**Finding a crystal with the right mean nearest-neighbour distance among crystals of space group R3m**

Our goal is to find, among 16 crystals of space group R3m, a crystal with a mean nearest-neighbour distance of 2.30 Å, to within 0.02 Å. The mean nearest-neighbour distance is calculated with revPBE in SIESTA, one candidate at a time. Here is the mean atomic mass of each candidate, known before the search starts.

\begin{tabular}{lr}
\hline
candidate & mean atomic mass (u) \\
\hline
ZnCuO2 & 40 \\
Ge3Sn3C2 & 75 \\
CdHgSeS & 106 \\
AlIn4As2N3 & 68 \\
KNbO3 & 36 \\
TiVCN & 31 \\
LaCuAsCl & 78 \\
PbTiO3 & 61 \\
ZrTaNb2N4 & 64 \\
TaNb2VN4 & 59 \\
BaTiO3 & 47 \\
SnPbTeS & 121 \\
LaCuPCl & 67 \\
Zn5Te2Se2S & 77 \\
LaCuNCl & 63 \\
LaCuSbCl & 90 \\
\hline
\end{tabular}

We can use a trend from earlier results: among crystals of space group R3m, the mean atomic mass and the mean nearest-neighbour distance mostly rise together. So when the mean nearest-neighbour distance should be larger, we pick a candidate whose mean atomic mass is higher.

1. We begin with BaTiO3. The calculation gives 2.06 Å.
2. With the value below the target, AlIn4As2N3 is tried next for its higher mean atomic mass of 68 u. The result is 2.27 Å.
3. This is below the target. The next crystal is Ge3Sn3C2, whose mean atomic mass of 75 u is higher. It gives 2.31 Å.

This is the one, so we stop the search here.